We want to find the strain along [100] under uniaxial stress at which the uniaxial stress of HgBr (I4/mmm) comes to 0.055 GPa, to within 0.010 GPa, using MACE-MPA-0+D3(BJ) calculations in MACE. Only the settings -1.6, -0.8, +0.8 and +1.6 % are available for runs.

The search begins at -1.6 %, with a result of -0.120 GPa. Our current value was too low. Physics helps here: more stretching needs more tensile stress. That fixes the side of the next setting, +0.8 %, and the run there gave 0.058 GPa. This result is inside the tolerance, so the search is complete.